At which biaxial strain in the (010) plane does the minimum direct gap of Al4SbAs3 (Cm) reach 0.829 eV, to within 0.010 eV? Calculations with PBE in GPAW can answer that. The search is confined to -0.5, 0, +0.5 and +1 %, as these are the only settings at which runs can be made.

The first run, at 0 %, gives 0.967 eV. This lies above the target. A second run at −0.5 % is needed to find the direction, and it gives 1.032 eV. Drawing a straight line through the last two results points to roughly +1.06 %. The closest setting on offer, +1 %, yields 0.823 eV. This run at +1 % gives 0.823 eV, close enough to 0.829 eV. The search took three runs.

The table that follows gathers every run in this search, from first to last.

```
strain (%)  minimum direct gap (eV)
0                             0.967
−0.5                          1.032
1                             0.823
```